Using WC in SIESTA 5.4.2, we searched among 9 crystals of four elements for one whose effective electron mass is 0.16 mₑ, allowing a deviation of 0.04 mₑ, and calculated the candidates one by one. The structures used here were relaxed beforehand with PBEsol.

Earlier calculations have already given the band gap for every candidate, and these values are collected in the following table.

```
candidate,structure,band gap (eV)
Sc3AlB2N6,Cm,1.1
SrSn2PbO6,I-42m,1.4
Sr2ZrHfO6,P4/mmm,3.4
Al2In2S5O,C2,0.7
Ga5SbAs2P2,Imm2,0.5
Ba2ScNbO6,Amm2,1.3
ZrHf2TiO8,P2/m,2.3
LaYGa2O6,P3m1,1.2
Ba2SrTi3O9,Amm2,2.0
```

Within crystals of four elements, earlier results show the band gap and the effective electron mass rising together for the most part, with a larger band gap mostly meaning a larger effective electron mass, and this informed the order of the search.

We began with ZrHf2TiO8 and obtained an effective electron mass of 1.44 mₑ. The result was too high. We therefore chose a candidate with a smaller band gap, Ga5SbAs2P2 with 0.5 eV, and obtained 0.05 mₑ. Drawing a straight line through the two most recent results points to a band gap of roughly 0.6 eV. Among the candidates left, Al2In2S5O lies closest, at 0.7 eV, and its calculation returned 0.14 mₑ. This is the crystal that was sought, so the search ended here after three runs.